### Finding the biaxial strain in its plane that gives Bi2Te3 (single layer) a target minimum direct gap

At which biaxial strain in its plane does the minimum direct gap of Bi2Te3 (single layer) reach 1.22 eV, within 0.01 eV? This is answered here by calculations with PBE+D3 in Quantum ESPRESSO. For reference, the available settings are -1, 0, +1 and +2 %, and no others.

The search starts at 0 %, with a result of 1.27 eV. The value is above the target, and a single run cannot tell the direction, so we try −1 % next. The result is 1.32 eV. The last two points define a straight line that meets the target at about +1.0 %. At +1 %, the closest available setting, the value is 1.22 eV. This falls within the tolerance, so the search is complete.

Each run mentioned above is listed here, from first to last.

<table>
<tr><th>strain (%)</th><th>minimum direct gap (eV)</th></tr>
<tr><td>0</td><td>1.27</td></tr>
<tr><td>−1</td><td>1.32</td></tr>
<tr><td>1</td><td>1.22</td></tr>
</table>